# Which of the crystals that contain oxygen has the wanted volume per atom

We have 15 crystals that contain oxygen and want one whose volume per atom is 13.4 Å³, plus or minus 0.3 Å³. One candidate at a time, we calculate it with PBEsol in the unnamed code.

The mean atomic mass of every candidate is known in advance, so here it is.

| candidate | mean atomic mass (u) |
|---|---|
| Ta2ZnCdO7 (Imma) | 59.24 |
| Hf3SnO8 (P-43m) | 65.18 |
| LaMnPO (P4/nmm) | 60.21 |
| SrCa2O3 (Immm) | 35.96 |
| ZrHf2Pb3O9 (Pmm2) | 80.92 |
| YScAl2O6 (P2_1/c) | 28.38 |
| TiZn2PbO6 (R3) | 48.18 |
| LaLu2YO6 (P4/mmm) | 67.38 |
| AlWO4 (C2/m) | 45.80 |
| CO2 (P6_222) | 14.67 |
| NbAlO4 (P-4m2) | 30.65 |
| ScInO3 (R-3c) | 41.55 |
| BaSrCa2Sb2O (Imm2) | 80.66 |
| ZrTiPb2O6 (P2_1/c) | 64.95 |
| MgZn3CdO5 (Cm) | 41.28 |

Among crystals that contain oxygen, a higher mean atomic mass has mostly gone with a larger volume per atom in earlier results, so we can use the mean atomic mass as a guide.

For the first run we take CO2 and get 8.1 Å³.

The result is below the target, so we pick a crystal with a higher mean atomic mass, namely SrCa2O3 at 35.96 u, and get 15.5 Å³.

A linear estimate from the last two results points to a mean atomic mass of roughly 29.92 u. So we take NbAlO4, whose mean atomic mass is 30.65 u, and get 9.7 Å³.

We've now done three runs, and it's worth stepping back. The pattern in the results, together with the search rule, points to a mean atomic mass between 30.65 u and 35.96 u. When we check the candidates we haven't run yet, none of them has a value there. So we stop here without a match, and the closest result remains 15.5 Å³ for SrCa2O3.